Net spin moment per atom of SrMn2As2 (P-3m1) as a function of biaxial strain in the (0001) plane

Calculations with PBEsol in SIESTA were used to determine the biaxial strain in the (0001) plane at which the net spin moment per atom of SrMn2As2 (P-3m1) reaches 0.97 μB, within 0.01 μB. No settings other than -2, -1, 0, +1 and +2 % were considered in the calculations.

The first run, at 0 %, gives 1.02 μB. This is too high, and the direction cannot be told from one run, so a second run is made at +1 %, giving 1.06 μB. The target is estimated at about -1.2 % by a straight line through the two latest runs. The nearest setting that can be used is -1 %, and it gives 0.97 μB. The target 0.97 μB is thereby reached within the tolerance, and no further runs were made.

A complete record of the runs, arranged in the order in which they were made, is given in the table below.

| strain (%) | net moment per atom (μB) |
|---|---|
| 0 | 1.02 |
| 1 | 1.06 |
| -1 | 0.97 |